## Setting the density of AlGa2N3 (P3m1) by strain along [11-20] under uniaxial stress

This section determines the strain along [11-20] under uniaxial stress at which AlGa2N3 (P3m1) has a density of 5.287 g/cm³, within 0.006 g/cm³, using LDA in VASP 6.6.1. For this search, the permitted settings are -1.5, 0, +1.5 and +3 % and no others.

With the first setting, +3 %, the value is 5.256 g/cm³.

Because stretching a crystal usually lowers its density, a value that is too low calls for a move toward +1.5 %. The run there gives 5.290 g/cm³.

This lies within the tolerance, and the search ends here.